We used VASP with PBEsol to work out which biaxial strain in the (100) plane gave HfSn3O8 (Cmmm) a mean nearest-neighbour distance of 2.036 Å, allowing 0.002 Å either way. Only the settings -2.25, -1.5, -0.75 and 0 % are admissible for the calculations.

To begin with we ran at 0 %, and the result was 2.068 Å. Since stretching a crystal usually moves its atoms apart, and our value was too high, we went to -1.5 % next. It came out at 2.048 Å.

We drew a straight line through the last two points, which hit the target near -2.40 %. We ran at -2.25 %, the closest setting we had, and got 2.036 Å. This was close enough to 2.036 Å, so no further runs were needed.